**The biaxial strain in the (0001) plane required for a target maximum zone-centre phonon frequency without LO shift in MgZnSe2 (R3m)**

We sought the biaxial strain in the (0001) plane at which the maximum zone-centre phonon frequency without LO shift of MgZnSe2 (R3m) reaches 299.76 cm⁻¹ within 0.50 cm⁻¹, using LDA calculations in VASP 6.6.1. Calculations are available only at the following settings: -0.75, 0, +0.75 and +1.5 %.

The first setting, 0 %, gives a value of 303.14 cm⁻¹. This is too high, and since the direction of change is not yet known, a second run was made at −0.75 %. It gives 307.16 cm⁻¹. A linear estimate from the last two results places the target near +0.63 %. At the closest available setting, +0.75 %, we obtain 299.71 cm⁻¹. The search concludes at +0.75 %, whose value of 299.71 cm⁻¹ meets the target.